**A crystal with the target band gap among crystals that contain potassium**

I want to find which of 14 crystals that contain potassium has a band gap of 2.3 eV, within 0.2 eV. I calculate the band gap one candidate at a time with mBJ in VASP. I used structures relaxed with r2SCAN as input for these calculations. I already have the mean atomic mass for all candidates, as follows.

| candidate | mean atomic mass (u) |
|---|---|
| KLaZrSnO6 (I-4) | 48 |
| K3TaNb2O9 (Amm2) | 42 |
| KIn2MoF6 (Fm-3m) | 48 |
| KLaHfO4 (P4/nmm) | 60 |
| KNaH2S2 (Pm) | 21 |
| KGeI3 (R3m) | 98 |
| Rb2KAlF6 (Fm-3m) | 35 |
| KNbO3 (R3m) | 36 |
| K2AuSbCl6 (Fm-3m) | 61 |
| KNaIn2Te4 (I422) | 100 |
| K3Ta3B2O12 (P-62m) | 44 |
| K6Au2Si5Ge3 (Pm) | 62 |
| KLaZr2O6 (Pmm2) | 46 |
| KTi2BiO6 (Fm-3m) | 44 |

For crystals that contain potassium, earlier results suggest that the band gap is mostly smaller when the mean atomic mass is higher. I pick the next candidate with this in mind.

The first candidate is KNbO3, and its band gap comes out as 3.1 eV.

The result is too high. Next is KTi2BiO6, whose mean atomic mass is higher at 44 u, and it gives 2.5 eV.

So this is the one, found after two runs.